## Crystals that contain yttrium screened for a given volume per atom

Calculations with LAK in VASP 6.6.1 were made, one candidate at a time, to find which of 9 crystals that contain yttrium had a volume per atom of 13.27 Å³ within 0.10 Å³.

The mean atomic mass of each candidate was already known and is listed below.

| candidate | structure | mean atomic mass (u) |
|---|---|---|
| YAlIn2N4 | Cm | 50.19 |
| YScGaN3 | P3m1 | 40.93 |
| YSc4N5 | Immm | 33.88 |
| YCuS2 | P-4m2 | 54.14 |
| YAlO3 | R-3c | 32.78 |
| YSc2In2N5 | R3m | 47.85 |
| Y3Al2InN6 | P31m | 43.30 |
| Y2ScInN4 | I-4m2 | 49.20 |
| YScAlN3 | P3m1 | 33.81 |

The candidates were ordered using earlier results for crystals that contain yttrium: in those, a higher mean atomic mass mostly meant a larger volume per atom.

The first candidate was YAlIn2N4, with a volume per atom of 15.23 Å³. The value was above the target. A lower mean atomic mass was needed, and YSc2In2N5, at 47.85 u, gave 12.86 Å³. A linear estimate from the last two results pointed to a mean atomic mass of about 48.25 u. The nearest remaining candidate was Y2ScInN4 (49.20 u), which gave 13.77 Å³. Search stopped after three runs. The results and the guiding rule placed the mean atomic mass of the wanted crystal between 47.85 u and 49.20 u. No candidate left untried had a mean atomic mass in that interval. Closest result: YSc2In2N5, with 12.86 Å³.